The volume per atom of WS2 (P6_3/mmc) depends on the biaxial strain in the (0001) plane, and GFN1-xTB runs in tblite 0.8.0 are used to find where it reaches 18.317 Å³, within 0.060 Å³. Only the settings 0, +1.5, +3 and +4.5 % are supported for runs.

The search starts at 0 %, where the result is 17.076 Å³. The result is too low, and because stretching a crystal usually gives it more volume, the search moves to +1.5 %. This run gives 17.498 Å³. Drawing a straight line through the last two results puts the target near +4.4 %. The next run uses +4.5 % and gives 18.341 Å³. The result matches the target 18.317 Å³ within the tolerance, so no further runs are needed.